This section describes how I searched 13 crystals that contain tantalum for an effective hole mass of 1.71 mₑ (within 0.06 mₑ), computing the effective hole mass for each candidate in turn with PBE in VASP. The band gap of each candidate is known from earlier calculations and is listed below.

| candidate | structure | band gap (eV) |
|---|---|---|
| TaNbAg2S6 | Pmc2_1 | 0.459 |
| TaAl3O7 | Cmmm | 1.289 |
| Ta2Sn2Pb4O13 | Imm2 | 1.500 |
| YTaO4 | Cmmm | 2.665 |
| TaAgO3 | cubic perovskite | 1.709 |
| Li4TaNb3Ge4O20 | Pm | 3.503 |
| RbLiTa2O6 | R3m | 2.716 |
| Sr2Ta2O7 | Fd-3m | 1.638 |
| TaPbAsO6 | P312 | 1.486 |
| NaTa2Ag3Sb2O12 | R3 | 1.808 |
| TaAg2AsO6 | R-3 | 1.310 |
| ScTaO4 | I4_1/a | 3.751 |
| SrLi2Ta2O7 | I4/mmm | 2.187 |

For crystals that contain tantalum, earlier calculations show that the effective hole mass mostly rises with the band gap: a larger band gap usually comes with a larger effective hole mass. This guided my choice.

1. Starting with Ta2Sn2Pb4O13, I obtain 1.33 mₑ.
2. Because this is too low, I picked NaTa2Ag3Sb2O12 next, with a larger band gap (1.808 eV). The calculation yields 2.56 mₑ.
3. From a linear estimate based on the last two results, the target corresponds to a band gap near 1.595 eV. The closest remaining candidate is Sr2Ta2O7, with 1.638 eV. Its result is 1.37 mₑ.
4. To raise the result, I turned to TaAgO3, which has a larger band gap of 1.709 eV. Its result is 1.70 mₑ.

With this result, the crystal meets the target value 1.71 mₑ, and no further candidates were needed.